## Screening films with (001) faces for a prescribed ionisation energy

A crystal with an ionisation energy of 6.92 eV, within 0.10 eV, is sought among 14 films with (001) faces. One candidate at a time is calculated with LDA in SIESTA 5.4.2. The structures were not relaxed with the method used here but with PBEsol. We list the band gap of the candidates in the table below. The values are taken from earlier calculations.

```
candidate,crystal structure,film,band gap (eV)
Al2O3(001),C2/m,21.9 Å,2.9
HfGeO4(001),I4_1/a,5.2 Å,3.3
Al4SiO8(001),C2/m,14.8 Å,2.5
AlPO4(001),P2_1,13.4 Å,4.6
TiGeO4(001),I4_1/a,10.2 Å,2.5
MgZnO2(001),I4_1/amd,10.6 Å,1.6
PbTe(001),rock salt,9.6 Å,0.8
SiGeO4(001),P-42_1m,5.6 Å,2.8
PtP2(001),Pa-3,5.7 Å,0.5
WPbS4(001),I4_1/a,3.9 Å,1.0
BiS2(001),C2/m,13.2 Å,1.0
HfTiO4(001),P2_1,5.0 Å,2.6
Ag2CO3(001),P2_1/m,9.8 Å,1.1
MgGeO3(001),C2/m,12.5 Å,2.3
```

Earlier results are available for films with (001) faces. They show that the ionisation energy mostly rises with the band gap, so a larger band gap points to a higher ionisation energy. This guides the selection.

The first candidate is BiS2(001), with an ionisation energy of 4.98 eV.

The result is below the target. A larger band gap is chosen next: Al2O3(001), with 2.9 eV, which gives 6.97 eV.

This value is within the tolerance. The search ends with this crystal, after two runs.